**Transverse strain of Al4Pt3Ir (R3) as a function of strain along [0001] under uniaxial stress**

For Al4Pt3Ir (R3), the strain along [0001] under uniaxial stress is varied until the transverse strain reaches -0.59 %, within 0.06 %. Each value comes from PET-MAD-S 1.6 in UPET. The calculations can be run at -2, -1, +1 and +2 % and at no other settings.

Starting at -1 %, the result is 0.30 %. So far the result is too high. It is known that a crystal that is stretched in one direction usually shrinks across it, so +2 % is the next setting to try. It gives -0.63 %. The result lies within the tolerance, and the search ends after two runs. By interpolation, the setting for exactly -0.59 % is about +1.87 %.